The minimum direct gap of KSi2BO6 (P2_12_12_1) should reach 6.18 eV, within 0.01 eV. The strain along [001] under uniaxial stress needed for this is found from r2SCAN calculations in the unnamed plane-wave code. Calculations are available only at the following settings: -3, -1.5, 0, +1.5 and +3 %.

Starting at 0 %, the value comes out as 6.23 eV. Since the value is too high and its trend unknown, a second run is made at −1.5 %. It yields 6.26 eV. By a linear estimate, the target lies at about +2.5 %. The next run uses the nearest available setting, +3 %, and gives 6.13 eV. A straight line through the two latest runs gives about +1.3 %. Rounded to the nearest setting, +1.5 %, the run yields 6.18 eV. The result meets the target of 6.18 eV within the tolerance, so no further run is needed. The search took four runs.